Finding the strain along [001] under uniaxial stress at which Al5Ni2CuRu2 (P2/m) attains a chosen mean nearest-neighbour distance

Using PET-OMat-S in UPET, I searched for the strain along [001] under uniaxial stress at which the calculated mean nearest-neighbour distance of Al5Ni2CuRu2 (P2/m) equals 2.527 Å to within 0.001 Å. Calculations can be carried out only at the following settings: -2.4, -1.2, 0, +1.2 and +2.4 %.

The first run, at 0 %, gave 2.533 Å.

Given that stretching a crystal usually moves its atoms apart, and that the value so far was too high, the appropriate next setting was −1.2 %. At this setting I found 2.527 Å. With this value inside the tolerance, I stopped the search after two runs in total.